To find which of 11 crystals that contain iridium has a mean nearest-neighbour distance of 2.677 Å within 0.020 Å, I calculated the candidates one by one using MACE at the MACE-MPA-0 level. The search draws on the known mean atomic mass of each candidate, given in this table.

| candidate | structure | mean atomic mass (u) |
|---|---|---|
| Ba2LaIrO6 | R-3 | 70.18 |
| Ir2Si | P6_3/mmc | 137.51 |
| CuIr2 | I4/mmm | 149.33 |
| Ni4Ir4Si5Ge3 | Pm | 85.12 |
| BaIrPbO4 | I4mm | 85.82 |
| Co2Ir2Ru | I4/mmm | 120.68 |
| Co6Ir | C2/m | 77.97 |
| VIrSi2 | Pmc2_1 | 74.83 |
| CeYIr6B4 | P6/mmm | 118.80 |
| MgMn5Ir2 | Amm2 | 85.43 |
| LiIrF6 | R-3 | 39.14 |

Earlier results show a tendency among crystals that contain iridium: a higher mean atomic mass mostly goes with a larger mean nearest-neighbour distance. This served as a guide for the choice.

A first calculation for BaIrPbO4 gave 2.202 Å.

As the result was below the target, the next candidate needed a higher mean atomic mass. Ir2Si, with 137.51 u, gave 2.522 Å.

This is too low, so I turned to a crystal with a higher mean atomic mass: CuIr2, whose mean atomic mass is 149.33 u. It gave 2.671 Å.

Its value matches the target of 2.677 Å within the tolerance, so this is the crystal I was looking for.